We look for the pressure that gives Sc3AlGa2N6 (Cm) a band gap of 2.51 eV, to within 0.02 eV, using r2SCAN in VASP. We can run the calculations only at 0, 4, 8, 12 and 16 GPa.

At 0 GPa the calculation returns 2.62 eV. Since the first run already uses an extreme setting and its value is too high, the search can only move one way. 4 GPa is next and gives 2.52 eV. This meets the target of 2.51 eV, so no further runs are needed.